The objective is to find, among 13 crystals that contain calcium, a crystal whose Young's modulus is 151.98 GPa within 5.00 GPa. Each candidate is calculated separately with MACE-MPA-0 in MACE.

The table below lists the formation energy of each candidate, as known from earlier calculations.

| candidate | structure | formation energy (eV/atom) |
|---|---|---|
| Ba3Ca3Hg4 | Amm2 | −0.426 |
| CaIn3 | Cu3Au type | −0.337 |
| CaCoNiAs2 | I-4m2 | −0.615 |
| Ca2AlAuO4 | P4/mmm | −1.993 |
| Ca2HfRuO6 | C2/m | −2.729 |
| CaZnO2 | R3m | −2.173 |
| SrCaO2 | R-3m | −2.947 |
| Ca2GaAuO4 | P4/mmm | −1.827 |
| SrCaAu4O8 | I-4 | −1.202 |
| BaCaTi2O6 | Fm-3m | −3.210 |
| Ca2SnO4 | Pbam | −2.637 |
| Sr3CaZn2N4 | Amm2 | −0.627 |
| CaTiSeO2 | P4/mmm | −2.366 |

Previous results for crystals that contain calcium suggest that a higher formation energy is mostly accompanied by a lower Young's modulus. The next candidate is chosen on this basis.

Starting with CaZnO2, the calculation yields a Young's modulus of 58.49 GPa. With the result too low, a candidate with a lower formation energy is selected, namely BaCaTi2O6 at −3.210 eV/atom. It yields 266.01 GPa. The linear estimate based on the last two results corresponds to a formation energy of approximately −2.640 eV/atom. The next candidate is therefore Ca2SnO4, with −2.637 eV/atom, which gives 155.71 GPa. The crystal sought has thus been found after three runs.